Finding the biaxial strain in its plane that gives YInTe2Cl2 (single layer) a desired effective hole mass

For YInTe2Cl2 (single layer), the biaxial strain in its plane is sought at which its effective hole mass comes to 0.754 mₑ, within 0.003 mₑ, by means of revPBE calculations performed with PySCF 2.15.1. The geometries were not relaxed anew here, but taken from an earlier relaxation with PBE. Calculations are available only at 0, +1.2, +2.4 and +4.8 %, so the answer can be given only in terms of these settings.

The first setting tried is 0 %, which gives 0.749 mₑ.

With the first run at one end of the range producing a value that was too low, only settings lying on one side were left to examine. Of these, +1.2 % came next, and the result was 0.762 mₑ. The search ends without a setting that meets the tolerance. The target of 0.754 mₑ lies between the results at the neighbouring settings 0 % and +1.2 %, yet neither comes close enough, the nearer being 0 % with 0.749 mₑ. A straight line between the two results would reach the target at about +0.5 %.